## Search over strain along [100] under uniaxial stress for the static permittivity of SiGe3O8 (P2)

Target: a static permittivity of 14.88 for SiGe3O8 (P2), within 0.07. Setting varied: strain along [100] under uniaxial stress. Method: PBE in VASP. The data set covers 0, +1.5, +3 and +4.5 % and no other settings.

The first run, at +4.5 %, gives 15.85.

The first run used a setting at one end of the range. Its result was too high. Only settings on one side are left. The next run uses +1.5 % and gives 14.84.

That is within the tolerance. In total the search took two runs.